# Finding the biaxial strain in the (001) plane that gives GaAs (zinc blende) a chosen strain normal to the plane

I tried to determine the biaxial strain in the (001) plane at which GaAs (zinc blende) reaches a strain normal to the plane of −1.124 %, allowing a deviation of 0.200 %. All runs were done with SevenNet-0 in SevenNet 0.13.0. Runs were possible only at -2, -1, +1 and +2 %, so I had to choose from these values.

I started at +2 % and got −2.068 %. The value so far was too low. Since a crystal that is stretched in a plane usually gets thinner across it, I moved to +1 %, which gave −1.044 %. Since this lies within the tolerance, I took it as the final result and stopped. Between the runs, the value should pass exactly −1.124 % at about +1.08 %, according to an interpolation.